I want to find which of 14 crystals that contain cadmium has a formation energy of -1.573 eV/atom, within 0.050 eV/atom. I calculate the formation energy one candidate at a time with PBE+U in VASP 6.6.1.

The candidates and their mean atomic masses, which are already known:

| candidate | structure | mean atomic mass (u) |
|---|---|---|
| BaCr4CdO8 | Imm2 | 41.84 |
| V2CdAs2O10 | Fdd2 | 34.94 |
| Cr2CdO4 | spinel | 40.06 |
| MgMnCd3O6 | R-3c | 46.59 |
| Li2MnCdF7 | Imma | 28.56 |
| Mn2CdP2O10 | Fddd | 29.61 |
| EuCd4Ni | Cmcm | 110.05 |
| RbVCd4O7 | P6_3mc | 53.70 |
| Rb4MnCd3F12 | R-3m | 48.10 |
| Sr3CrCdO6 | R-3c | 47.57 |
| LiVCdF6 | P-31c | 31.59 |
| V2Cd3O8 | Pmc2_1 | 43.62 |
| MnZnCdO4 | P4_122 | 42.39 |
| VCdAgO4 | Pnma | 47.89 |

In earlier results for crystals that contain cadmium, the mean atomic mass and the formation energy mostly rise together, with a higher mean atomic mass usually meaning a higher formation energy. This guides my choice.

The first candidate is V2Cd3O8, and its formation energy comes out as -1.953 eV/atom.

Too low, so I move to a higher mean atomic mass and pick RbVCd4O7 (53.70 u). The result is -1.570 eV/atom.

So this is the one, found after two runs.